I am looking for the biaxial strain in the (001) plane at which the density of InN (rock salt) comes to 8.35 g/cm³ (within 0.01 g/cm³), using PBEsol in VASP 6.6.1. Runs are possible only at 0, +0.8, +1.6 and +2.4 %, so the answer has to come from these settings.

At 0 % I get 8.51 g/cm³.

The value so far was too high. Since stretching a crystal usually lowers its density, I moved to +0.8 %, on the side this points to, and obtained 8.43 g/cm³.

Fitting a line to the last two runs puts the target at about +1.60 %, so I went to +1.6 % as the nearest setting. It gives 8.36 g/cm³.

Since this is within the tolerance, no further runs were needed.